## A screen of point defects in crystals that contain germanium by maximum gap near the Fermi level

Which of 12 point defects in crystals that contain germanium reaches a maximum gap near the Fermi level of 4.4 eV, to within 0.2 eV? Candidates are calculated in turn with HISS in the unnamed code.

The table below lists the change in volume per atom of every candidate, taken from earlier calculations.

| candidate | crystal structure | defect | change in volume (%) |
|---|---|---|---|
| ZnGeO3 | Pnma | S-doped, cell of 40 atoms | 3.7 |
| La2MgGeO6 | R-3 | Bi-doped, cell of 70 atoms | 3.0 |
| GeO2 | P3_121 | 4.17% Se | 4.6 |
| Mg2GeO4 | spinel | Cd-doped, cell of 56 atoms | 1.6 |
| Cu2HgGeS4 | Pmn2_1 | Cd-doped, cell of 32 atoms | 0.0 |
| CaTiGeO5 | C2/c | P-doped, cell of 32 atoms | 4.4 |
| CaGe2O5 | P-1 | 5% Se | 4.9 |
| ZnGeAs2 | I-42d | Si-doped, cell of 40 atoms | −0.5 |
| CdAg2GeTe4 | I-42m | Sn-doped, cell of 32 atoms | 1.3 |
| SiGe9 | I-4 | Sn-doped, cell of 40 atoms | 1.5 |
| ZnGeSb2 | I-42d | Cd-doped, cell of 32 atoms | 1.3 |
| MgGeO3 | R-3 | 16.7% S | 21.3 |

Within point defects in crystals that contain germanium, those with a larger change in volume per atom have mostly shown a larger maximum gap near the Fermi level in earlier results, and the selection follows this rule.

First, Si-doped ZnGeAs2 is calculated, giving a maximum gap near the Fermi level of 1.6 eV.

The next candidate, CaGe2O5 with 5% Se, has a larger change in volume per atom of 4.9 %, chosen because the last result was too low. Its result is 4.7 eV.

Following a straight line through the two latest results, the target lies at a change in volume per atom near 4.4 %, so P-doped CaTiGeO5 (4.4 %), the nearest remaining candidate, is tried and gives 2.5 eV.

This is too low, so a crystal with a larger change in volume per atom is next: GeO2 with 4.17% Se, with 4.6 %. It gives 4.4 eV.

This is the crystal that matches 4.4 eV, found after four runs.